### Finding the biaxial strain in the (001) plane that gives ZrTi3NbN5 (I4mm) a chosen density

Which biaxial strain in the (001) plane yields a density of 6.401 g/cm³ (within 0.020 g/cm³) for ZrTi3NbN5 (I4mm)? We answer with PBEsol calculations in VASP. Only -1.2, 0, +1.2 and +2.4 % are available as settings for the runs.

We start at 0 % and obtain 6.510 g/cm³.

The current result is too high. We use the fact that stretching a crystal usually lowers its density and choose +1.2 % as the next setting. This run gives 6.388 g/cm³.

That is close enough to the target 6.401 g/cm³, and the search ends. It takes two runs in total.

Between the runs, an interpolation places the exact value of 6.401 g/cm³ near +1.07 %.